Calculations with PBE in the unnamed plane-wave code serve to locate the biaxial strain in the (001) plane at which ZrAlCN (P4/mmm) reaches a strain normal to the plane of -0.6 %, within 0.1 %. Only the settings -1.5, -0.75, +0.75 and +1.5 % were available for the runs.

The first run, at -0.75 %, gives 0.6 %.

So far the result is too high, and because a crystal that is stretched in a plane usually gets thinner across it, the search moves to +1.5 %. There the calculation gives -1.1 %.

Drawing a straight line through the last two results puts the target at about +0.84 %. Of the available settings, +0.75 % is nearest, and it gives -0.6 %.

This is within the tolerance, and the search ends after three runs.

For reference, each run described above appears in the following table, in order of execution.

| strain (%) | normal strain (%) |
|---|---|
| -0.75 | 0.6 |
| 1.5 | -1.1 |
| 0.75 | -0.6 |